**Search among crystals that contain aluminium for a given formation energy**

Candidates are drawn from 11 crystals that contain aluminium, and for each in turn the formation energy is calculated with PET-OMat-S in UPET. The aim is a value of -0.1221 eV/atom, within 0.0200 eV/atom. The table below lists the mean nearest-neighbour distance for each candidate, taken from earlier calculations.

\begin{tabular}{lr}
\hline
candidate & mean nearest-neighbour distance (Å) \\
\hline
Al6AsP2N3 (P31m) & 2.046 \\
AlCuSn (Ima2) & 2.680 \\
NbAlWC (P-3m1) & 2.318 \\
Al2InBP4 (Pm) & 2.227 \\
AlGa3InSb4As (Cm) & 2.637 \\
AlIn2Sb3 (I-4m2) & 2.792 \\
TiAl5WMo (P4/mmm) & 2.722 \\
AlAgTe2 (P-4m2) & 2.709 \\
Al2CoAg (P4/mmm) & 2.568 \\
Al5RhW2 (P4/mmm) & 2.704 \\
Al6AsP5 (C222) & 2.393 \\
\hline
\end{tabular}

Among crystals that contain aluminium, a larger mean nearest-neighbour distance has mostly gone with a higher formation energy in earlier results, and the choice is guided by this.

For AlAgTe2, the first candidate, the formation energy comes out at -0.3440 eV/atom. With the result below the target, AlIn2Sb3 follows, having a mean nearest-neighbour distance of 2.792 Å, which is larger. Its result is -0.1138 eV/atom. This crystal meets the target within the tolerance and is the one sought, found after two runs.